Problem: which of 9 point defects in crystals that contain nitrogen has a change in volume per atom of 10.71 %, within 0.40 %? We calculate the change in volume per atom one candidate at a time, with PBEsol in VASP.

For each candidate, the distance to the site's neighbours is known from earlier work. We list them here.

| candidate | crystal structure | defect | mean distance to neighbours (Å) |
|---|---|---|---|
| HfTiN | Cmmm | 12.5% Pb | 2.4983 |
| TaNbN | P3m1 | Bi-doped, cell of 27 atoms | 2.5551 |
| Ga2AsN | R3m | S-doped, cell of 28 atoms | 2.5188 |
| ZrTiVN3 | P3m1 | 16.7% Cl | 2.6769 |
| TaNb2N3 | R32 | B-doped, −1% biaxial strain in the (0001) plane, cell of 24 atoms | 2.2196 |
| Ti3NbN4 | Cmmm | 6.25% C | 2.1114 |
| AlGa5N6 | Cm | P-doped, cell of 36 atoms | 2.2100 |
| Nb2N | P-31m | 16.7% B | 2.2078 |
| Ti3Nb2N5 | I4/mmm | 20% P | 2.4982 |

For point defects in crystals that contain nitrogen, earlier results link the distance to the site's neighbours to the change in volume per atom. A larger distance to the site's neighbours mostly comes with a larger change in volume per atom. The search follows this trend.

1. A first calculation for Bi-doped TaNbN yields a change in volume per atom of 2.15 %.
2. Too low. Next comes ZrTiVN3 with 16.7% Cl, with a larger distance to the site's neighbours of 2.6769 Å. It yields 10.99 %.

The tolerance is met. We have found the crystal after two runs.